The question here is the pressure at which the density of AlNi2W (Heusler) comes to 10.935 g/cm³, within 0.040 g/cm³. It is answered by calculations with PBE in GPAW 26.7.0. Calculations can be done at 0, 4, 8, 12 and 16 GPa and at no other setting.

The search begins at 0 GPa, with a result of 10.544 g/cm³.

It is known that pressure raises the density. With the current value too low, the search continues at 8 GPa, which yields 10.916 g/cm³.

With this value the target of 10.935 g/cm³ is met, and no further run is needed.